### Finding the biaxial strain in the (110) plane that gives GeC (zinc blende) a desired minimum direct gap

Calculations with GFN1-xTB in tblite are used to determine the biaxial strain in the (110) plane at which GeC (zinc blende) reaches a minimum direct gap of 3.24 eV, allowing a deviation of 0.01 eV. Calculations are available only at -2.25, -1.5, -0.75 and 0 %, so the answer can be given only in terms of these settings.

A first calculation at 0 % gives a value of 3.02 eV. With the first run at one end of the range producing a value that was too low, only settings lying on one side were left to examine. Of these, -1.5 % came next, and the result was 3.21 eV. Since the step moved towards the target but did not reach it, the next run goes further in the same direction, to -2.25 %, and returns 3.26 eV. Since the target of 3.24 eV falls between the results at -2.25 % and -1.5 %, two adjacent settings, and neither is within the tolerance, the search concludes without a match. The nearer of the two is -2.25 %, which gave 3.26 eV, and a linear interpolation suggests that the target would be reached near -1.95 %.